Using VASP 6.6.1 with r2SCAN, I searched for the biaxial strain in the (001) plane at which the strain normal to the plane of InCuSe2 (P-4m2) comes to 2.67 %, within 0.30 %. The settings we could run are -2, -1, +1 and +2 %. Nothing in between was computed.

At −1 % the result is 1.33 %.

A crystal that is stretched in a plane usually gets thinner across it. Given that the value is too low, −2 % is the sensible next setting, and it gives 2.60 %.

This one is inside the tolerance, and the search ends with two runs.